## Screening crystals of space group R-3c that contain oxygen by volume per atom

We searched 9 crystals of space group R-3c that contain oxygen for one with a volume per atom of 14.64 Å³, within 0.20 Å³, computing the volume per atom of each candidate in turn with SevenNet-l3i5 in SevenNet 0.13.0. The mean atomic mass, already known for every candidate, is listed below.

| candidate | mean atomic mass (u) |
|---|---|
| Sr4ZrO6 | 48.9 |
| ScTiO3 | 28.2 |
| Sr3LiSbO6 | 44.3 |
| AgPO3 | 37.4 |
| FeCO3 | 23.2 |
| ZnCO3 | 25.1 |
| Zr3O2 | 61.1 |
| MgCO3 | 16.9 |
| LuBO3 | 46.8 |

Among crystals of space group R-3c that contain oxygen, a higher mean atomic mass has mostly gone with a larger volume per atom in earlier results, and this guides which candidate to try.

1. A first calculation for AgPO3 yields a volume per atom of 9.40 Å³.
2. This is too low, so we turned to a crystal with a higher mean atomic mass: Zr3O2, whose mean atomic mass is 61.1 u, gives 14.56 Å³.

With this the target of 14.64 Å³ is met within the tolerance, and this crystal is the answer.